This brief seeks the biaxial strain in the (111) plane that brings the density of Cu3Pt (Cu3Au type) to 12.50 g/cm³ within 0.02 g/cm³, using MEAM in LAMMPS 22 Jul 2025. Calculations are restricted to -0.75, 0, +0.75 and +1.5 %, with no values in between.

First run: 12.59 g/cm³ at 0 %. +0.75 % is chosen next because the value is too high and stretching a crystal usually lowers its density. It gives 12.49 g/cm³. That meets the target of 12.50 g/cm³ within the tolerance, and the search stops after two runs. Between the runs, exactly 12.50 g/cm³ corresponds to about +0.675 % by interpolation.